At what biaxial strain in the (110) plane does the density of InAgSe2 (I-42d) come to 5.760 g/cm³, within 0.004 g/cm³? This is settled by calculations with VASP using PBEsol. Because runs can be performed only at -0.5, 0, +0.5 and +1 %, the discussion that follows is confined to these settings.

The first run, at 0 %, gives 5.785 g/cm³.
The result so far was too high, and since stretching a crystal usually lowers its density, the next run used +0.5 %, which gave 5.758 g/cm³.
This value is within the tolerance of the target, so no further runs were needed, and the search was complete after two runs.